Setting the pressure so that CoNiRuSi6 (Imm2) has the required lattice parameter a

Find the pressure that brings the lattice parameter a of CoNiRuSi6 (Imm2) to 3.7008 Å within 0.0070 Å. Calculations use PET-OMat-S in UPET 0.3.1. The available settings are 0, 4, 8 and 16 GPa. Runs cannot be performed anywhere else.

Run 1 at 8 GPa: 3.7537 Å. So far the result is too high, and pressure usually shortens the lattice parameters. This points to 16 GPa, where we obtain 3.6977 Å. This is within the tolerance of the target, so the search ends here.